In this example we search 12 crystals of space group I4/mmm for a mean nearest-neighbour distance of 2.56 Å, allowing 0.03 Å, and we calculate the mean nearest-neighbour distance of one candidate at a time with r2SCAN in the unnamed code. The mean atomic mass of each candidate is known beforehand and is listed below.

| candidate | mean atomic mass (u) |
|---|---|
| Sc2Ga2As3N | 59 |
| Sr3Sn2O7 | 51 |
| V7Ru | 57 |
| Sc3BN4 | 25 |
| Ta2AlRu | 122 |
| YRu2P2 | 71 |
| LaGe2 | 95 |
| Nb2W | 123 |
| Ti2Ag | 68 |
| Sr2SiO4 | 38 |
| TaPd8 | 115 |
| TiNb2CN2 | 46 |

Among crystals of space group I4/mmm, a higher mean atomic mass has mostly gone together with a larger mean nearest-neighbour distance in earlier results. We use this trend to decide which candidate to try next.

1. Our first choice is Sr3Sn2O7, for which we obtain 2.17 Å.
2. As the last result is too low, we pick LaGe2, whose mean atomic mass of 95 u is higher, and find 2.55 Å.

This crystal thus meets the target of 2.56 Å within the tolerance, and the search is complete after two runs.